This section records a search for the pressure at which the mean nearest-neighbour distance of ZnSiAs2 (I-42d) equals 2.3662 Å to within 0.0009 Å. All runs used PBEsol+D3 in GPAW. My runs can be set up at 0, 0.5, 1, 1.5 and 2 GPa and nowhere else.

My first run was at 0 GPa, and the result is 2.3703 Å. The current value is too high. From physics, pressure usually brings the atoms closer together. The next setting is therefore 0.5 GPa, and there the value is 2.3657 Å.

I accepted this value, since it lies within the tolerance, and made no further runs. Interpolated between the runs, the value of exactly 2.3662 Å lies at about 0.446 GPa.